# Tuning the density of CaTe (rock salt) by pressure

The question is which pressure brings the density of CaTe (rock salt) to 4.578 g/cm³, within 0.007 g/cm³. Each run uses SevenNet-0+D3(BJ) in SevenNet. Only the settings 0, 0.5, 1 and 1.5 GPa are available for runs.

At 1 GPa, the result is 4.536 g/cm³.

The current value is too low. As pressure raises the density, the search steps to 1.5 GPa and obtains 4.579 g/cm³.

The result lies within tolerance, and the search is complete after two runs.

Between runs, interpolation places exactly 4.578 g/cm³ near 1.488 GPa.